## BaCO3 (R3m): finding the right strain along [0001] under uniaxial stress for a target volume per atom

This search looks for the strain along [0001] under uniaxial stress that brings the volume per atom of BaCO3 (R3m) to 15.795 Å³ (tolerance 0.020 Å³). Calculations use PBE in SIESTA. The available settings are limited to 0, +1.5, +3 and +4.5 %, and the answer must be sought among these.

At 0 % the first run comes out at 15.664 Å³. With the value too low and knowing that stretching a crystal usually gives it more volume, we step over to +1.5 %. That run gives 15.799 Å³. Good enough. At +1.5 % the result is 15.799 Å³, so we stop here after two runs. By interpolation between runs, 15.795 Å³ exactly would sit at about +1.46 %.